For TaNb3VN5 (R3m), the pressure giving a lattice parameter c of 37.6726 Å, within 0.0100 Å, was sought. The runs used PET-MAD-S 1.6 in UPET. Runs were available for 0, 2, 4, 6 and 8 GPa, and only for these.

A first run was made at 4 GPa. It gave 37.6371 Å.

The value so far was too low. Because pressure usually shortens the lattice parameters, the next run used 2 GPa, which gave 37.7095 Å.

No setting met the tolerance. The target of 37.6726 Å lay between the results for the neighbouring settings 2 GPa and 4 GPa, but neither was close enough. The closest was 4 GPa, with 37.6371 Å, and a straight line between the two results reached the target at about 3.0 GPa.